Determination of the biaxial strain in the (111) plane at which AlN (zinc blende) attains a target minimum direct gap

The question addressed here was at which biaxial strain in the (111) plane the minimum direct gap of AlN (zinc blende) would equal 5.266 eV to within 0.040 eV. It was answered with G0W0@PBE calculations in VASP. All crystal structures had been relaxed with PBEsol before these calculations. The grid of settings comprised -2, -1, 0, +1 and +2 % only.

At 0 %, the initial calculation yielded 5.762 eV. The value was too high. To establish which way to proceed, a second run was carried out at +2 %, with the result 5.259 eV.

This was within the tolerance, and the search ended. Interpolation between the runs placed exactly 5.266 eV at about +1.97 %.